### Minimum direct gap of crystals of space group R3m: search for a target value

Which of 10 crystals of space group R3m has a minimum direct gap of 0.79 eV, within 0.05 eV? Candidates were calculated one at a time with r2SCAN+rVV10 in VASP 6.6.1.

Values of the mean nearest-neighbour distance from earlier calculations are given below for all candidates.

| candidate | mean nearest-neighbour distance (Å) |
|---|---|
| Sn4TeS7 | 2.633 |
| HfSeS | 2.599 |
| WSe2 | 2.529 |
| PbSnS3 | 2.621 |
| BP | 1.847 |
| GaInSe3 | 2.499 |
| NbGaC2 | 2.017 |
| MoTeSe | 2.602 |
| MoAsBr | 2.569 |
| GeSb2Te3S | 2.898 |

Earlier results for crystals of space group R3m showed that those with a larger mean nearest-neighbour distance mostly had a smaller minimum direct gap. This guided the choice of candidates. For MoAsBr, the first candidate, the minimum direct gap came out as 0.96 eV. The value was above the target. A larger mean nearest-neighbour distance was needed, and Sn4TeS7, at 2.633 Å, gave 0.32 eV. From the last two results, a linear estimate placed the target near a mean nearest-neighbour distance of 2.586 Å. The candidate closest to this, HfSeS with 2.599 Å, gave 1.27 eV. Too high, so the search moved to a larger mean nearest-neighbour distance, choosing PbSnS3 at 2.621 Å. It gave 0.80 eV. This crystal met the target within the tolerance, so the search ended here.